At which share of Cs replaced by K does the band gap of Cs2PbO3 (Cmcm) come to 1.40 eV, within 0.01 eV? This is answered by PBEsol calculations carried out in Quantum ESPRESSO 7.5. Results can be obtained at 0, 25, 50, 75 and 100 % and at no intermediate or additional settings.

The first run, at 25 %, gives 1.51 eV.

Too high. A second run at 50 % is needed to establish the direction and gives 1.40 eV. This result lies within the tolerance of the target value, so no further runs were made.